# Tuning the band gap of Al2SbP (P-4m2) through the pressure

The band gap of Al2SbP (P-4m2) is to be brought to 0.835 eV, within 0.007 eV, by choosing the pressure. Calculations use SCAN in GPAW. Only the settings 0, 1, 2 and 4 GPa are available for calculation.

A first calculation at 0 GPa gives 0.902 eV. At the starting setting, which lies at one end of the range, the value came out too high. All remaining candidates lie on one side of this setting. Of these, 1 GPa was run next. Its result is 0.866 eV. From a straight line through the last two results, the target lies at about 1.9 GPa. The next run is at 2 GPa and gives 0.831 eV. The target is met within the tolerance. The search ends with this run.

The runs described above are summarized below in the order in which they were performed.

<table>
<tr><th>pressure (GPa)</th><th>band gap (eV)</th></tr>
<tr><td>0</td><td>0.902</td></tr>
<tr><td>1</td><td>0.866</td></tr>
<tr><td>2</td><td>0.831</td></tr>
</table>